The search described below seeks the biaxial strain in the (001) plane at which B2SbAs (P-4m2) has a volume per atom of 15.93 Å³, within 0.04 Å³, with every run done with PBEsol in Quantum ESPRESSO 7.5. Runs are available at 0, +1.2, +2.4 and +3.6 % and at no other settings, which means the setting in question can only be one of these.

The first run, at +3.6 %, gives 16.43 Å³. It is known that stretching a crystal usually gives it more volume. With the current value too high, this pointed the search toward +1.2 %, and the run there gave 15.91 Å³. This satisfies the tolerance, and the search is complete.